## Search among films with (11-20) faces for a given electron affinity

This search covers 17 films with (11-20) faces. It seeks an electron affinity of 4.034 eV (tolerance 0.080 eV) and calculates it with HSE06 in VASP for one candidate at a time. The structures used here were relaxed with PBEsol in advance.

Known band gap of the candidates, from earlier calculations, is listed below.

```
candidate,crystal structure,film,band gap (eV)
MgZnHgTe3(11-20),P3m1,4.5 Å,2.8
ZnHgS2(11-20),–,"8 Å, S at the surface",2.4
AlBN2(11-20),P3m1,4.3 Å,3.1
AlGaCu2O4(11-20),P-3m1,7.3 Å,2.4
HgZnTe2(11-20),R3m,6.7 Å,1.8
AlGaInAs3(11-20),P3m1,8.2 Å,1.7
K3Ca3Se2C3O7F3(11-20),–,"8 Å, Se at the surface",3.7
Ge3TeSeS(11-20),P3m1,5.9 Å,0.9
NaAlO2(11-20),R-3m,8.6 Å,4.5
ScGaN2(11-20),P3m1,10.1 Å,3.0
ScAlN2(11-20),P3m1,5.0 Å,2.8
Al3Sb2As(11-20),P3m1,4.2 Å,2.2
GaInSbAs(11-20),R3m,10.8 Å,1.2
KSn2AsBr2(11-20),P-6m2,4.2 Å,1.8
InAlSb2(11-20),R3m,4.5 Å,1.9
MgTe(11-20),wurtzite,11.4 Å,3.5
PbS(11-20),NiAs type,10.2 Å,0.2
```

Among films with (11-20) faces, a larger band gap has mostly gone with a smaller electron affinity in earlier results, and the choice follows this.

First: Al3Sb2As(11-20), with an electron affinity of 3.507 eV. Too low, so next is AlGaInAs3(11-20), with its smaller band gap (1.7 eV). It comes out at 3.781 eV. Joining the last two results by a straight line points to a band gap of about 1.2 eV. Among the rest, GaInSbAs(11-20), at 1.2 eV, is closest. Its result is 3.834 eV. The result falls short, so the search moves to a smaller band gap: Ge3TeSeS(11-20) (0.9 eV) yields 4.016 eV. With this result the search is complete: this crystal meets 4.034 eV.